### Tuning the minimum direct gap of SiO2 (I-42d) by thickness of a film with (110) faces

For SiO2 (I-42d), the thickness of a film with (110) faces is adjusted until the calculated minimum direct gap lies within 0.01 eV of 3.72 eV. All runs use PBE in ABINIT 10.8.3. Only the settings 7.1, 8.9, 10.7 and 12.5 Å can be computed.

The first run, at 8.9 Å, gives 3.64 eV.

This is too low. A single run does not show the direction of change, so a second run is made at 10.7 Å, giving 3.69 eV.

The previous step did not go far enough, so the setting is moved on in the same direction, to 12.5 Å. This gives 3.72 eV.

With this result the target of 3.72 eV is reached within the tolerance, and the search stops.

A complete record of the runs, in the order carried out, is given below.

| thickness (Å) | minimum direct gap (eV) |
|---|---|
| 8.9 | 3.64 |
| 10.7 | 3.69 |
| 12.5 | 3.72 |